Here are 9 crystals of three elements. We want one whose band gap comes to 1.01 eV, within 0.10 eV. Candidates are calculated one after another with MS2 in GPAW. A separate method, PBE, was used to relax the structures first. The following table lists the known mean atomic mass of each candidate:

```
candidate        mean atomic mass (u)
SiGeO4 (I4_1md)                  27.5
LiAlTe2 (I-42d)                  72.3
Y2MgSe4 (P-6m2)                  74.0
TaNbP2 (P4/mmm)                  84.0
HfMoS5 (Pm)                      62.1
NaLiS2 (P-6m2)                   23.5
HfTiO4 (I4_1/a)                  48.4
Cd2SeS (P3m1)                    84.0
ZnPb2S3 (P3m1)                   96.0
```

Past calculations on crystals of three elements point to a trend. A higher mean atomic mass mostly comes with a smaller band gap. This guides the choice of candidates.

The first candidate is Y2MgSe4. Its band gap comes out at 1.88 eV. This is above the target. A candidate with a higher mean atomic mass should help, and ZnPb2S3 has one, at 96.0 u. Its result is 1.00 eV. The result for ZnPb2S3 is 1.00 eV, which meets the target of 1.01 eV. The search needed two runs.